Pressure needed for InBSbP (R3m) to reach a target volume per atom

For InBSbP (R3m), the pressure was sought at which the volume per atom equalled 21.66 Å³ to within 0.08 Å³. All runs used MACE-MPA-0 in MACE 0.3.16. Runs were restricted to 0, 1.5, 3 and 6 GPa.

The first run, at 6 GPa, gave 20.76 Å³. It was known that pressure lowers the volume per atom. As the current value was too low, the search moved to 1.5 GPa, which gave 21.84 Å³. Since the results at 1.5 GPa and 6 GPa bracketed the target, the next run was at 3 GPa, between them. This gave 21.42 Å³. The search was closed with no setting inside the tolerance. Results for 1.5 GPa and 3 GPa, which were neighbours in the available set, lay on either side of 21.66 Å³. 1.5 GPa gave the closer value, 21.84 Å³. A straight-line fit between them reached the target at approximately 2.1 GPa.